## Volume per atom of GaSb (zinc blende) as a function of share of Sb replaced by P

Runs in ABINIT 10.8.3 with PBEsol are used to find the share of Sb replaced by P at which the volume per atom of GaSb (zinc blende) comes to 20.1 Å³, to within 0.4 Å³. Runs are possible only at 0, 25, 50, 75 and 100 %.

At 75 %, the first calculation gives 22.1 Å³. That is too high, and one run does not show which way to go. A second run at 50 % gives 24.1 Å³. A straight line through the two latest points meets the target at roughly 100 %. Next is 100 %, the nearest available, giving 20.2 Å³. The result is within the tolerance. The search is complete after three runs.